The question is at which share of Si replaced by Ge the density of Si (diamond) reaches 4.3 g/cm³, within 0.1 g/cm³. Calculations with PET-MAD-S 1.6 in UPET provide the answer. Calculations are available only at 0, 25, 62.5, 87.5 and 100 %, so the search is confined to these settings.

The search begins at 87.5 %, where the value is 4.9 g/cm³. Since the value exceeds the target and one run gives no indication of direction, the next calculation is placed at 25 %, yielding 3.1 g/cm³.

A straight line through the last two results reaches the target at about 67 %. The nearest available setting is 62.5 %, which gives 4.3 g/cm³. The target is thus reached at 62.5 %, where the calculation gives 4.3 g/cm³.